A target minimum direct gap among crystals of 5 elements

We're looking among 10 crystals of 5 elements for one with a minimum direct gap of 1.09 eV, give or take 0.10 eV. Each candidate is calculated with r2SCAN+rVV10 in VASP, one after the other.

What we already know for every candidate is the mean atomic mass, listed here.

| candidate | mean atomic mass (u) |
|---|---|
| LaYScAlO6 (R3) | 40 |
| CuAgHgSiSe4 (I-4) | 89 |
| CsKScAgCl6 (F-43m) | 54 |
| W2Mo2Te5Se2S (Cm) | 116 |
| CuH4C5SN3 (P2_1) | 14 |
| ZnCuAgSiSe4 (I-4) | 73 |
| Ge2Sn2Te2SeS (Pm) | 94 |
| CsKAgSbCl6 (F-43m) | 61 |
| CsKLaAgCl6 (F-43m) | 63 |
| H2C9S2I2N2 (P-1) | 27 |

Among crystals of 5 elements, a higher mean atomic mass has mostly gone with a smaller minimum direct gap in earlier results, so we can use the mean atomic mass as a guide.

We start with LaYScAlO6, and its minimum direct gap comes out at 4.89 eV. Since that's too high, we look for a higher mean atomic mass. For W2Mo2Te5Se2S the mean atomic mass is 116 u, and the result is 1.03 eV. This result falls within the tolerance, which makes this crystal the one being looked for.